Using GFN1-xTB in tblite, we look for the strain along [001] under uniaxial stress at which B2AsN (P-4m2) has a band gap of 1.983 eV, give or take 0.009 eV. Runs are limited to -1.6, -0.8, 0, +0.8 and +1.6 %, and no other setting can be chosen.

A first run at +0.8 % yields 2.090 eV.
The result lies above the target. A second run at 0 % is needed to find the direction, and it gives 2.054 eV.
Drawing a straight line through the last two results, we expect the target near -1.58 %. We run the closest available setting, -1.6 %, and get 1.967 eV.
The target lies between the results at -1.6 % and 0 %, so the next run is at -0.8 %, between the two. It gives 2.012 eV.
At this point the search has run out of settings to try. The results for -1.6 % and -0.8 %, which sit next to each other, lie on either side of 1.983 eV, but both fall outside the tolerance. We report -1.6 % as the closest, with 1.967 eV, and note that linear interpolation would place the target near -1.32 %.